The aim was to find the pressure for which the volume per atom of YNbCS (R3m) equals 15.722 Å³ within 0.030 Å³. All runs used PET-MAD-S 1.6 in UPET. Calculations are available only at the following settings: 0, 1.5, 3 and 6 GPa.

The search started at 0 GPa with a result of 15.874 Å³. It is known that pressure lowers the volume per atom. As the value so far was too high, the search moved to 1.5 GPa, where the result was 15.707 Å³. The tolerance is thus satisfied, and the search terminates after two runs.